We look for a crystal with an effective hole mass of 0.44 mₑ within 0.01 mₑ among 9 crystals of space group I4mm. Each candidate gets its own mBJ calculation in VASP. The calculations start from structures already relaxed with PBEsol. From earlier calculations we already know the minimum direct gap of every candidate. The table collects these values.

```
candidate  minimum direct gap (eV)
YSc3InN5                     1.112
YScAlN3                      1.405
HfTiGe2O6                    3.222
ScAlGaN3                     1.796
TiSnPb2O6                    3.011
HfTiSn2O6                    2.646
ZrTiGe2O6                    3.275
HfSnPb2O6                    3.754
ZrSnPb2O6                    3.698
```

Earlier results for crystals of space group I4mm show that those with a larger minimum direct gap mostly have a larger effective hole mass. We use this to guide the choice.

We start with HfTiGe2O6, which gives 0.74 mₑ. That is too high, so we take a crystal with a smaller minimum direct gap: YScAlN3, with 1.405 eV. It gives 0.49 mₑ. The result exceeds the target. Next comes YSc3InN5, whose minimum direct gap is smaller at 1.112 eV, and it yields 0.43 mₑ. The result satisfies the target 0.44 mₑ, so the search ends here. It takes three runs.